The search seeks, among 9 crystals that contain antimony, one with a band gap of 1.489 eV to within 0.040 eV, calculating each candidate in turn with PBE0 in PySCF 2.15.1. Before these calculations, the structures were relaxed with PBE.

For each candidate the mean atomic mass is known beforehand:

\begin{tabular}{lrr}
\hline
candidate & structure & mean atomic mass (u) \\
\hline
K3Sb & P6\_3/mmc & 59.8 \\
AlInSbP & R3m & 73.6 \\
In3SbP2 & I-4m2 & 88.0 \\
Al3GaSb2AsP & Pm & 62.5 \\
In3SbAsP & P3m1 & 95.4 \\
AlInSbAs & Pmm2 & 84.6 \\
LiSbTeSe & P3m1 & 83.8 \\
Al3SbAsP & P3m1 & 51.4 \\
InAlSb2 & P-4m2 & 96.3 \\
\hline
\end{tabular}

Candidates are selected according to a trend among crystals that contain antimony: earlier results show that a higher mean atomic mass mostly goes with a smaller band gap.

In3SbAsP is taken first and gives 0.000 eV. Since the value is too low, Al3SbAsP follows, with its lower mean atomic mass of 51.4 u. The result is 1.889 eV. The last two results, joined by a straight line, point to a mean atomic mass near 60.7 u. Among those left, K3Sb at 59.8 u is closest, and it gives 1.501 eV. The search ends here, as this crystal fulfils the requirement.